Among 16 crystals of space group R3, one with a band gap of 4.5 eV (tolerance 0.2 eV) is wanted. Candidates are calculated singly with LDA in SIESTA. Previous calculations provide the mean nearest-neighbour distance of every candidate, as listed below.

| candidate | mean nearest-neighbour distance (Å) |
|---|---|
| ScIn3O6 | 2.09 |
| ScGa2InO6 | 1.96 |
| MgZnGe2O6 | 1.90 |
| Y3ScO6 | 2.14 |
| Li7NbO6 | 1.90 |
| ZrHfTiTe6 | 2.79 |
| Li7TaO6 | 1.89 |
| Ti2Al9NiPt3 | 2.51 |
| Co3NiSi4 | 2.29 |
| ScAlIn2O6 | 1.97 |
| KLiTa2O6 | 2.01 |
| KLi3Nb4O12 | 1.96 |
| Hf2ZnGeO6 | 2.04 |
| KLiNb2O6 | 1.99 |
| ZnGeSn2O6 | 2.07 |
| InAu4Bi | 2.85 |

For crystals of space group R3, earlier results link a larger mean nearest-neighbour distance to a smaller band gap in most cases. This trend guides which candidate is tried next. First, ZnGeSn2O6 is calculated, giving a band gap of 0.8 eV. The value falls short. Li7TaO6, with a smaller mean nearest-neighbour distance of 1.89 Å, is tried next and gives 4.4 eV. This is the crystal the search was looking for.